The question is which biaxial strain in the (010) plane brings the mean nearest-neighbour distance of VMoC2 (Pmma) to 2.153 Å, within 0.001 Å. Calculations with PET-MAD-S 1.6 in UPET answer it. The set of possible settings is limited to 0, +0.5, +1 and +1.5 %.

At 0 %, the first result is 2.133 Å. So far the result is too low. Since stretching a crystal usually moves its atoms apart, the next setting is +0.5 %. It gave 2.140 Å.

Fitting a straight line to the last two points puts the target at about +1.43 %. The run at +1.5 %, the nearest option, gives 2.153 Å. This is close enough to 2.153 Å. The search is complete.